Adjusting biaxial strain in the (001) plane to reach a specified mean nearest-neighbour distance in CsCaF3 (cubic perovskite)

Target: a mean nearest-neighbour distance of 2.412 Å (tolerance 0.002 Å) for CsCaF3 (cubic perovskite), to be reached by adjusting the biaxial strain in the (001) plane. Method LDA, code CP2K. Only the settings -2, -1, 0, +1 and +2 % are available for runs.

At 0 %, the result is 2.398 Å. The current value is too low. Since stretching a crystal usually moves its atoms apart, the next run uses +1 %, which gives 2.405 Å. A linear estimate from the last two runs puts the target near +2.0 %. The next run is at +2 %, the closest setting available, and gives 2.412 Å. This matches the target within tolerance. Three runs in total.